## WTeSe (single layer): finding the biaxial strain in its plane that gives a chosen minimum direct gap

I looked for the biaxial strain in its plane at which the minimum direct gap of WTeSe (single layer) hits 1.151 eV (tolerance 0.020 eV), using PBEsol in GPAW 26.7.0. Runs are only available at 0, +1.5, +3 and +4.5 %.

I started at +1.5 % and got 1.319 eV. Too high. With one point the direction is unclear, so a second run at +4.5 % gives 1.024 eV.

A straight line through the last two runs reaches the target at about +3.2 %. The nearest available setting is +3 %, which gives 1.159 eV. This is within the tolerance, and the search is done.